At which biaxial strain in the (001) plane does the mean nearest-neighbour distance of Al7CuRu8 (I4/mmm) equal 2.591 Å, within 0.001 Å? The question is answered by PET-OMat-S calculations in UPET. Calculations can be carried out only at the following settings: 0, +0.5, +1 and +1.5 %.

At 0 %, the first run yields 2.588 Å. At this stage the result was too low. It is known that stretching a crystal usually moves its atoms apart. Accordingly, the search moved to +0.5 %, where the calculated value was 2.592 Å. This result lies within the tolerance, and the search ended. Interpolation between the runs places exactly 2.591 Å at about +0.375 %.